Finding a crystal with a given defect formation energy among point defects in crystals that contain magnesium

Which of 14 point defects in crystals that contain magnesium has a defect formation energy of 2.7 eV, to within 0.3 eV? Calculations with MACE-MPA-0+D3(BJ) in MACE 0.3.16, one candidate at a time, answer this. The table below lists the outward shift of the neighbours for each candidate, taken from earlier calculations.

| candidate | crystal structure | defect | mean outward shift of neighbours (Å) |
|---|---|---|---|
| MgIn2S4 | spinel | S vacancy, cell of 27 atoms | -0.067 |
| MgZnO2 | P-3m1 | O vacancy (next to 6 Zn), cell of 47 atoms | -0.102 |
| Mg2SiGeN4 | Pc | N vacancy (site 3 of 4), cell of 31 atoms | -0.080 |
| Mg2SiO4 | spinel | Si vacancy, cell of 55 atoms | 0.199 |
| Mg3H4O5 | P-3m1 | O vacancy (site 2 of 3), cell of 47 atoms | -0.985 |
| Mg2Zn3CdTe6 | P3m1 | Mg vacancy (site 1 of 2), cell of 35 atoms | -0.273 |
| MgO | rock salt | O vacancy, cell of 31 atoms | -0.004 |
| Mg2AsI | P3m1 | I vacancy, cell of 35 atoms | 0.099 |
| Mg3Zn5O8 | Amm2 | Mg vacancy (site 2 of 2), cell of 31 atoms | 0.171 |
| Mg2NbAlO6 | R3 | Al vacancy, cell of 39 atoms | 0.229 |
| MgTi2CdO6 | R3 | Ti-on-Mg antisite, cell of 40 atoms | -0.091 |
| Mg3ZnO4 | P4/mmm | O vacancy (site 3 of 3), +1.6% biaxial strain in the (001) plane, cell of 31 atoms | -0.042 |
| Mg4SiSnO8 | F-43m | Sn-on-Mg antisite, cell of 28 atoms | 0.165 |
| MgZnCdO3 | P3m1 | Zn-on-Mg antisite (site 2 of 2), cell of 36 atoms | 0.015 |

For point defects in crystals that contain magnesium, previous results suggest that the defect formation energy is usually higher when the outward shift of the neighbours is larger. This steers the search.

1. The search begins with the Ti-on-Mg antisite in MgTi2CdO6, giving -0.2 eV.
2. The result is too low. Choosing a larger outward shift of the neighbours, we take the I vacancy in Mg2AsI, whose outward shift of the neighbours is 0.099 Å, and get 3.2 eV.
3. From a straight line through the last two results, the outward shift of the neighbours we want is about 0.071 Å. The nearest remaining candidate is the Zn-on-Mg antisite in MgZnCdO3 (0.015 Å), giving 2.5 eV.

That matches the target of 2.7 eV, and the search stops after three runs.